A screen of films that contain tungsten for a chosen surface energy

Which of 9 films that contain tungsten has a surface energy of 3.3 J/m², within 0.1 J/m²? We calculate the surface energy one candidate at a time with r2SCAN in VASP 6.6.1.

Earlier calculations give the mean nearest-neighbour distance of each candidate, listed below.

```
candidate	crystal structure	film	mean nearest-neighbour distance (Å)
NbW4(110)	I4/mmm	9.0 Å	2.68
SrWO4(001)	I4_1/a	11.8 Å	1.92
WMoSi4(100)	Cmmm	9.0 Å	2.53
W6Mo(100)	C2/m	9.0 Å	2.60
RhW(100)	Pmma	11.0 Å	2.65
WMo2Si6(001)	C222	19.7 Å	2.52
HfWO4(010)	Cmmm	3.5 Å	1.99
W2MoSi4Ge2(010)	C2/m	9.1 Å	2.54
TaWO4(010)	Cmmm	10.6 Å	1.97
```

Earlier results for films that contain tungsten show that those with a larger mean nearest-neighbour distance mostly have a higher surface energy. This guides the choice of candidates.

The first candidate is W2MoSi4Ge2(010), with a surface energy of 2.2 J/m².

Below target, so we choose a larger mean nearest-neighbour distance. NbW4(110) (2.68 Å) gives 3.3 J/m².

The search is therefore over: this crystal meets 3.3 J/m².